Which of 12 crystals that contain sulfur has a mean nearest-neighbour distance of 2.4596 Å, within 0.0100 Å? The mean nearest-neighbour distance was calculated for one candidate at a time with PET-OMAD-S in UPET 0.3.1. The mean atomic mass is available for all candidates and is tabulated here.

```
candidate	mean atomic mass (u)
In2S3 (R-3c)	65.2
GeSnTeS (R3m)	87.8
CdHgS2 (R3m)	94.3
LaLuNb2S8 (I-4)	63.0
Zn3CuS4 (P-43m)	48.5
AlGa3Ag4S8 (C2)	57.8
Cd4Hg4Te3Se4S (R3m)	123.9
Cd3HgS4 (P3m1)	83.3
TiWSeS (P3m1)	85.7
ZnCd6S7 (Cm)	68.9
Cu4BiSb3S8 (Pm)	67.8
HfTiS4 (Pc)	59.1
```

Among crystals that contain sulfur, a higher mean atomic mass has in earlier results mostly gone together with a larger mean nearest-neighbour distance, and the search makes use of this.

The first candidate is Zn3CuS4, whose mean nearest-neighbour distance comes out as 2.2728 Å. The value lies below the target. Cu4BiSb3S8, whose mean atomic mass is higher at 67.8 u, is therefore calculated next and gives 2.3245 Å. Linear estimate from the last two results: a mean atomic mass of about 118.2 u. The closest remaining candidate is Cd4Hg4Te3Se4S, at 123.9 u. It gives 2.6436 Å. Linear estimate from the last two points: target at a mean atomic mass of about 91.6 u. Closest remaining candidate: CdHgS2, at 94.3 u. Result: 2.5292 Å. The last two results define a straight line. It reaches the target at a mean atomic mass of about 76.3 u. Among those left, Cd3HgS4 is closest, at 83.3 u, and gives 2.5265 Å. To lower the result, a candidate with a lower mean atomic mass is needed. ZnCd6S7, at 68.9 u, gives 2.4659 Å. This crystal meets the target within the tolerance and is the one sought.